**The minimum optical phonon frequency of crystals of three elements: finding a suitable crystal**

Our task is to find, among 10 crystals of three elements, a crystal whose minimum optical phonon frequency equals 69 cm⁻¹ within 5 cm⁻¹. Calculations with PBEsol in GPAW are carried out for one candidate at a time.

Earlier calculations provide the volume per atom for every candidate. These values are collected below.

| candidate | structure | volume per atom (Å³) |
|---|---|---|
| BaMg2P2 | P-3m1 | 24.6 |
| ZrAlC2 | R-3m | 11.3 |
| MgZnO2 | Pmc2_1 | 11.9 |
| LiSc2Ru | Heusler | 16.9 |
| AlNiCu | I4mm | 11.8 |
| CoWSi | half-Heusler | 13.9 |
| Si3SnC4 | Pmm2 | 11.6 |
| Mg2SeS | P3m1 | 24.3 |
| LiIrS2 | P-3m1 | 15.6 |
| InAgO2 | R-3m | 14.6 |

For crystals of three elements, earlier results indicate that the minimum optical phonon frequency is mostly lower where the volume per atom is larger. The choice of candidate is guided accordingly.

We begin with AlNiCu, for which the calculation gives 209 cm⁻¹.

Too high a value calls for a larger volume per atom. The next candidate is Mg2SeS, at 24.3 Å³, and it yields 69 cm⁻¹.

This crystal is therefore the one sought, and the search ends here.